## TiSe2 (CdI2 type): finding the biaxial strain in the (0001) plane that gives a chosen volume per atom

At what biaxial strain in the (0001) plane does the volume per atom of TiSe2 (CdI2 type) reach 22.043 Å³, within 0.060 Å³? Calculations with r2SCAN+D3(BJ) in VASP 6.6.1 answer this question. Runs are possible at -2, -1, 0, +1 and +2 % and at no other setting.

A first calculation at 0 % gives 21.769 Å³. The value so far is too low. It is known that stretching a crystal usually gives it more volume. The next setting is therefore +2 %, on the side this points to. It gives 22.288 Å³. A linear estimate from the last two runs puts the target near +1.1 %. We run at +1 %, the closest available setting, and obtain 22.030 Å³. This meets the target of 22.043 Å³ within the tolerance. The search stops after three runs.

For reference, the next table records every run in this section. The rows follow the order in which the runs were made.

```
strain (%)  volume per atom (Å³)
0                         21.769
2                         22.288
1                         22.030
```